The question is which of 12 crystals of four elements has a minimum direct gap of 0.724 eV, to within 0.090 eV. The minimum direct gap is calculated for one candidate at a time with PBE in Quantum ESPRESSO 7.5.

The formation energy of each candidate is known from earlier calculations:

| candidate | formation energy (eV/atom) |
|---|---|
| Ca3Ti2SnO9 (Amm2) | -2.78 |
| SrTiAl2O6 (P4/mmm) | -2.58 |
| CsTlBrCl (P4mm) | -1.48 |
| Ba2Ti2N3F3 (P-4m2) | -2.18 |
| Li6TaNbO16 (C2) | -1.39 |
| Ba2NaReO6 (Fm-3m) | -2.31 |
| YScIn2O6 (P-3m1) | -2.48 |
| KAlSiO4 (P6_3) | -2.78 |
| Cs2TlPb3I9 (P-3m1) | -0.98 |
| LaSc2AlO6 (P3m1) | -3.00 |
| Cs2GaAgF6 (Fm-3m) | -2.43 |
| AlGa2TlP4 (Pm) | -0.28 |

Previous results suggest that, for crystals of four elements, the minimum direct gap is mostly smaller where the formation energy is higher. Candidates are picked with this in mind.

Starting with Ca3Ti2SnO9: 3.078 eV. Since that is too high, Cs2TlPb3I9 is run next for its higher formation energy (-0.98 eV/atom). It gives 1.510 eV. As the result is above the target, the next candidate should have a higher formation energy. AlGa2TlP4, at -0.28 eV/atom, comes out at 0.691 eV. That matches the target of 0.724 eV. Search closed after three runs.